The task: find the share of As replaced by Sb at which Al3GaAs3P (Pm) has a formation energy of -0.539 eV/atom, to within 0.030 eV/atom. We compute with r2SCAN in VASP. Runs are possible at 0, 33.3, 66.7 and 100 %, and at no other setting.

At 66.7 %, the first calculation yields -0.395 eV/atom. The value is too high. A single run cannot show the direction, so a second run at 33.3 % follows and gives -0.472 eV/atom.

A linear estimate puts the target at about 4 %. The closest available setting is 0 %, which yields -0.600 eV/atom. Neither 0 % nor 33.3 % gives a result within the tolerance, although the target -0.539 eV/atom lies between them and no setting exists in between. The best available choice is 0 %, with -0.600 eV/atom. A linear estimate puts the target near 16 %.

Here are all the runs from the steps above, listed in the order in which they run.

```
share replaced (%)  formation energy (eV/atom)
66.7                                    -0.395
33.3                                    -0.472
0                                       -0.600
```